### Determination of the strain along [001] under uniaxial stress at which W2MoO9 (Cmmm) attains a prescribed mean nearest-neighbour distance

Calculations with PBE, performed with VASP, are used to establish at which strain along [001] under uniaxial stress the mean nearest-neighbour distance of W2MoO9 (Cmmm) comes to 1.9266 Å within 0.0010 Å. The settings open to calculation are restricted to -1.5, 0, +1.5 and +3 %.

A first calculation is made at 0 %, giving 1.9146 Å. Because the current result is too low and stretching a crystal usually moves its atoms apart, the search proceeds to +3 %. The value found there is 1.9270 Å. The deviation from the target of 1.9266 Å is within the tolerance, so the search stops here, after two runs in all.